Search over pressure for the target mean nearest-neighbour distance of LaPd3B (Pm-3m)

For LaPd3B (Pm-3m), the pressure is varied until the mean nearest-neighbour distance equals 2.400 Å within 0.004 Å. Each run is an LAK calculation in VASP. Only the settings 0, 4, 8 and 16 GPa can be run.

A first calculation at 0 GPa returns 2.424 Å.

Value so far: too high. Known behaviour: pressure usually brings the atoms closer together. Next setting: 8 GPa, result 2.376 Å.

A straight line through the last two runs reaches the target at about 4.0 GPa. The nearest available setting is 4 GPa, which gives 2.398 Å.

This satisfies the tolerance, so no further runs are needed. Total: three runs.